The target is a band gap of 0.732 eV for Sc3BN4 (Pm), within 0.004 eV. The corresponding pressure is located by a sequence of RPBE calculations in SIESTA. Prior to these calculations, all structures were relaxed with PBEsol. Only the settings 0, 3, 6 and 9 GPa are accessible to the calculations.

At 6 GPa, the first calculation yields 0.800 eV. This exceeds the target. To establish which way the value changes, a second run is made at 9 GPa, with the result 0.816 eV. The change moved the value away from the target. The next run is therefore made on the other side, at 3 GPa, and yields 0.780 eV. The last step went in the right direction but not far enough. The next run, at 0 GPa, further along, gives 0.734 eV. Since this is within the tolerance, the search terminates here, having required four runs.